**Finding the strain along [001] under uniaxial stress that gives KMgScN2 (P-4m2) a wanted minimum direct gap**

We want the minimum direct gap of KMgScN2 (P-4m2) to come to 4.131 eV, within 0.005 eV, by changing the strain along [001] under uniaxial stress. Calculations with PBE0+D3(BJ)-ATM in the unnamed plane-wave code show when it does. The structures themselves were relaxed with PBEsol, not with the method used for the values. Only the settings 0, +0.8, +1.6 and +2.4 % are available for runs.

The first run, at 0 %, gives 4.192 eV.

The first result, taken at an end of the range, was too high. That leaves settings on one side only, so we go on with +0.8 %, which yields 4.161 eV.

From the last two runs, a linear estimate puts the target at about +1.57 %. At +1.6 %, the nearest available setting, the result is 4.129 eV.

This meets the target within the tolerance, and the search ends.